## How I found the pressure for a chosen band gap in ZrGeO4 (Cmmm)

I searched for the pressure at which the band gap of ZrGeO4 (Cmmm) comes to 1.526 eV, with a tolerance of 0.005 eV, running PBE in FLEUR MaX-R8.1. Before these calculations, the geometries had already been relaxed with PBEsol. My runs are limited to 0, 1.5, 3, 4.5 and 6 GPa, with nothing in between.

At 6 GPa the first calculation gives 1.551 eV. With the first run placed at one end of the range of settings and its result too high, all remaining candidates lie on a single side. Among them, 3 GPa comes next, and it gives 1.500 eV. The straight line through the last two results hits the target around 4.5 GPa. The closest setting is 4.5 GPa, and that gives 1.526 eV. That falls inside the tolerance, and the search took three runs in total.